Lattice parameter a of AgPN2 (I-42d) as a function of pressure

The aim is to find the pressure for which AgPN2 (I-42d) has a lattice parameter a of 4.7792 Å, to within 0.0050 Å. Calculations with PBEsol, carried out in the unnamed code, serve this purpose. Results can be obtained at 0, 4, 8, 12 and 16 GPa, and at no other settings.

A first calculation is carried out at 0 GPa and returns 4.8108 Å. It is known that pressure usually shortens the lattice parameters. As the value at this stage is too high, the search proceeds to 8 GPa, which gives 4.7512 Å. The last two runs, joined by a straight line, indicate the target at roughly 4.2 GPa. The closest setting that can be used is 4 GPa, where the result is 4.7793 Å. The target is thereby reached within the tolerance, and the search closes after three runs.